The share of Nb replaced by Ta at which NbBrN (P3m1) reaches a target formation energy

I looked for the share of Nb replaced by Ta at which the formation energy of NbBrN (P3m1) reaches -0.5157 eV/atom, within 0.0010 eV/atom, by calculating it with PBE+D3(BJ) in VASP 6.6.1. Only 0, 25, 50, 75 and 100 % can be used as settings.

A first run at 0 % results in -0.5636 eV/atom. The value from the first run, taken at an end of the range, was too low. The settings left to try all lie on the same side of it. Of these, 50 % is next, with a result of -0.5586 eV/atom.

That moved the result toward the target without reaching it, so the next run was further along, at 75 %. It yields -0.5154 eV/atom. The value is within the tolerance, so the search was complete after three runs.